The aim here is to find the biaxial strain in the (100) plane at which the minimum direct gap of Cu2CN2 (I4/mmm) comes to 1.49 eV, within 0.01 eV. Each step is a vdW-DF-cx calculation run in SIESTA. Since calculations could be done at -2.25, -1.5, -0.75 and 0 % only, the question must be answered among these values.

The search opens with a run at 0 %, which gives 1.39 eV.

Starting from the end of the range gave a value that was too low. That leaves settings on one side only. With −1.5 % the result is 1.49 eV.

Since this is within the tolerance of the target value, the search is complete after two runs.